### Minimum direct gap of NbBiC2 (P6_3mc) as a function of pressure

At which pressure does the minimum direct gap of NbBiC2 (P6_3mc) reach 0.98 eV, within 0.01 eV? LDA calculations in VASP 6.6.1 answer this. The answer is limited to the computed settings, which are 0, 0.5, 1 and 2 GPa.

At 0 GPa, the starting point, the result is 1.05 eV. A value above the target at the end of the range leaves only one direction open. The run with 1 GPa comes next and gives 0.92 eV. A linear estimate through the last two points gives about 0.54 GPa, so the next run is at 0.5 GPa. It yields 0.98 eV. The result meets the target of 0.98 eV within the tolerance. The search is complete.